## Searching crystals that contain titanium for a target formation energy

Target: a formation energy of -0.6782 eV/atom, within 0.0200 eV/atom. The candidates are 13 crystals that contain titanium. Their formation energy is calculated one by one with rVV10 in VASP.

For each candidate, the mean nearest-neighbour distance is known from previous calculations. The table collects these values.

| candidate | structure | mean nearest-neighbour distance (Å) |
|---|---|---|
| TiPtSe4 | P2/m | 2.588 |
| TiSnSe4 | P2/m | 2.640 |
| TiNb2SnSe4S4 | C2/m | 2.569 |
| Ti4AlGaC2 | P-6m2 | 2.307 |
| Ti4AlSiC2 | P-6m2 | 2.290 |
| TiSnTe4 | P3m1 | 2.917 |
| Ti4AlPbC2 | P-6m2 | 2.351 |
| Ti3Hg | Pm-3n | 2.687 |
| Ti2CS2 | I4/mmm | 2.254 |
| Ti4AlSnC2 | P-6m2 | 2.337 |
| TiWTe2S2 | P-6m2 | 2.640 |
| Ti4AlGeC2 | P-6m2 | 2.304 |
| TiCoCl6 | R3 | 2.379 |

Earlier results for crystals that contain titanium show a trend. Those with a larger mean nearest-neighbour distance mostly have a higher formation energy. This guides the choice. The rule applies only to crystals that contain titanium. The search starts with Ti3Hg. The result is -0.0489 eV/atom. That is too high. The next candidate has a smaller mean nearest-neighbour distance. It is Ti2CS2, with a mean nearest-neighbour distance of 2.254 Å. It gives -0.8220 eV/atom. A straight line through the last two results puts the target at a mean nearest-neighbour distance of about 2.335 Å. Of the remaining candidates, Ti4AlSnC2 comes nearest, at 2.337 Å. It gives -0.6891 eV/atom. That is the crystal looked for. No further candidates are needed.